For CaF2 (Pnma), the thickness of a film with (001) faces is sought at which the surface energy equals 0.618 J/m², with a tolerance of 0.010 J/m². The values are obtained from calculations with PET-MAD-S 1.6 in UPET 0.3.1. The set of permitted settings comprises 3.5, 7, 10.4 and 13.9 Å and nothing beyond these.

A first calculation is carried out at 3.5 Å and returns 0.438 J/m². A result below the target at the outermost setting leaves only one direction open for the search. The calculation proceeds to 10.4 Å, which gives 0.669 J/m². With the target bracketed by the runs at 3.5 Å and 10.4 Å, an intermediate setting of 7 Å is tried, giving 0.624 J/m². The value falls within the accepted tolerance, which brings the search to an end after three runs.